Setting the strain normal to the plane of WSiGeO6 (P2) by biaxial strain in the (001) plane

The target is a strain normal to the plane of 0.88 % for WSiGeO6 (P2), within 0.20 %. I varied the biaxial strain in the (001) plane and calculated each setting with PBE in VASP. Any run would have to use one of -2, -1, +1 and +2 %.

At -2 %, the first result is 1.49 %. Right now the value is too high. Since a crystal that is stretched in a plane usually gets thinner across it, I moved to -1 %. The value there is 0.76 %. That result meets the target within the tolerance. No further runs are needed. For exactly 0.88 %, interpolation between the runs gives about -1.16 %.